### Screening crystals of space group R3m by band gap

Our goal is a band gap of 2.18 eV, within 0.09 eV, among 9 crystals of space group R3m. We compute the band gap of one candidate after another with LDA (VWN) in FLEUR MaX-R8.1. The calculations start from crystal structures that PBEsol has already relaxed.

The table lists the mean atomic mass of each candidate, which we already know.

| candidate | mean atomic mass (u) |
|---|---|
| GaBN2 | 27.14 |
| LaLuCO | 85.47 |
| GaInAs2 | 83.60 |
| MgTiO3 | 24.03 |
| Ge2TeSe | 87.96 |
| ScInN2 | 46.95 |
| HfVWC2 | 87.46 |
| TiSiC2 | 24.99 |
| Zn2SeS | 60.45 |

Earlier results on crystals of space group R3m point to a trend: where the mean atomic mass is higher, the band gap is mostly smaller. This trend guides the choice.

The first candidate is GaInAs2. It gives 0.00 eV. The result falls short, so we pick MgTiO3, whose mean atomic mass is lower at 24.03 u. We obtain 2.17 eV. This crystal meets the requirement, and we end the search.